Maximum zone-centre phonon frequency without LO shift of ScAl2InN4 (P3m1) as a function of pressure

We asked at which pressure the maximum zone-centre phonon frequency without LO shift of ScAl2InN4 (P3m1) reaches 768 cm⁻¹, to within 2 cm⁻¹, and answered this with PBE calculations in the unnamed plane-wave code. Only the settings 0, 3, 6 and 9 GPa are accessible in these calculations.

Starting at 9 GPa, we obtain 782 cm⁻¹.

Because the first run was made at an extreme setting and its value came out too high, the search can move in one direction only. With 3 GPa, the result is 752 cm⁻¹.

Fitting a straight line to the last two points gives an estimate of about 6.2 GPa. The next run is at the nearest available setting, 6 GPa, and gives 767 cm⁻¹.

With this, the target of 768 cm⁻¹ is met within the tolerance, and the search is finished after three runs.